**Screening of crystals that contain silicon for a set density**

The aim is to find, among 12 crystals that contain silicon, one with a density of 7.3 g/cm³, within 0.2 g/cm³. Candidates are calculated one at a time with PET-OMat-S in UPET. Each candidate's mean atomic mass is known beforehand and shown in the table below.

| candidate | structure | mean atomic mass (u) |
|---|---|---|
| Ni2Mo3Si10 | I4/mmm | 46 |
| Si7SnC8 | Cm | 26 |
| Si3Ge5 | Pmm2 | 56 |
| Si3GeC4 | P3m1 | 26 |
| Si6Sn5 | C2/c | 69 |
| Nb3Co3Si2GeSn | Pm | 70 |
| LaYRu6Si4 | Pmmm | 79 |
| Ru4Si3Ge | R3 | 70 |
| SiGe6Sn5 | P3m1 | 88 |
| V2MnSi | Heusler | 46 |
| CoNi2Si6 | Cmmm | 38 |
| Si3Ge2Sn3C4 | Cm | 53 |

Earlier results for crystals that contain silicon show that those with a higher mean atomic mass mostly have a higher density, and this guides the choice. The search begins with V2MnSi, which gives 6.1 g/cm³. Si3Ge5 follows, as its mean atomic mass of 56 u is higher and the last result was too low. The result is 4.1 g/cm³. The result for Si3Ge5 moved away from the target, against the rule of thumb, so mean atomic mass is not all that counts. The search goes on. Since the result is too low, LaYRu6Si4 is chosen for its higher mean atomic mass (79 u). It gives 7.9 g/cm³. Too high. Next comes Nb3Co3Si2GeSn, whose mean atomic mass is lower at 70 u, and it gives 7.4 g/cm³. With the target of 7.3 g/cm³ met within the tolerance, this crystal is the one that was looked for.